Adjustment of biaxial strain in the (100) plane to reach a specified mean nearest-neighbour distance for Hg5TeS4 (I-4m2)

For Hg5TeS4 (I-4m2), the biaxial strain in the (100) plane yielding a mean nearest-neighbour distance of 2.600 Å to within 0.001 Å is sought. PBEsol calculations with Quantum ESPRESSO are used for this purpose. Calculations were restricted to 0, +1, +2 and +3 %.

An initial run at +3 % yields 2.608 Å.

The value obtained so far was too high. Since stretching a crystal usually moves its atoms apart, the search was moved to +2 %, where 2.600 Å was obtained.

The target of 2.600 Å is thus met within the tolerance, and no further runs were required.